### Finding a target density among crystals of the CdI2 type

The goal is a density of 8.82 g/cm³, with a tolerance of 0.20 g/cm³. We go through 15 crystals of the CdI2 type one at a time and calculate the density with PBEsol+D3(BJ) in GPAW.

The table below lists the known mean atomic mass for every candidate.

| candidate | mean atomic mass (u) |
|---|---|
| GeI2 | 108.8 |
| MgBr2 | 61.4 |
| BaSi2 | 64.5 |
| PtSe2 | 117.7 |
| CdO2 | 48.1 |
| TaS2 | 81.7 |
| ZrS2 | 51.8 |
| HfS2 | 80.9 |
| SnS2 | 60.9 |
| Ti2O | 37.2 |
| TiTe2 | 101.0 |
| ZrSe2 | 83.1 |
| PdTe2 | 120.5 |
| PtS2 | 86.4 |
| Ta2N | 125.3 |

For crystals of the CdI2 type, earlier results indicate that the mean atomic mass and the density mostly rise together. The search therefore picks candidates by their mean atomic mass.

1. A calculation on ZrS2 opens the search and returns 4.21 g/cm³.
2. The result lies below the target. We move to a higher mean atomic mass and take PtS2 (86.4 u), which yields 8.89 g/cm³.

This crystal is the one the search looks for, so the search ends here.